Memo: which of the crystals of four elements meets the wanted effective hole mass

This memo covers a search through 13 crystals of four elements for an effective hole mass of 2.538 mₑ, with a tolerance of 0.090 mₑ. I run WC calculations in GPAW on one candidate at a time.

From earlier calculations I already have the band gap of every candidate. They are listed here.

```
candidate   structure  band gap (eV)
Mg2HgTe2Se      I-4m2           0.78
AlGa3AsP3          Cm           1.36
Zn3CdSe2S2       P3m1           0.70
CdCu2SiSe4      I-42m           0.31
Be2GeSnAs4        I-4           0.56
MgPbTeSe         P3m1           0.91
Zn4TeSe2S          Pm           0.67
NaCNO             R3m           4.53
ScGa2InO6       P-3m1           1.96
Al3GaAs3P          Cm           1.31
Li2NbVO6           R3           2.58
ScPSe2S2           C2           0.82
Li2Ga2SeS3         C2           2.64
```

For crystals of four elements, earlier results link a larger band gap to a larger effective hole mass in most cases. That guided which candidate I took.

Starting with Zn3CdSe2S2, I obtain an effective hole mass of 0.318 mₑ.

Since the result is below the target, I picked a crystal with a larger band gap: Li2Ga2SeS3, at 2.64 eV. It gives 0.551 mₑ.

Below the target, so next comes NaCNO, whose band gap is larger at 4.53 eV. It gives 2.525 mₑ.

The result meets the target value 2.538 mₑ, so this is the crystal I was looking for.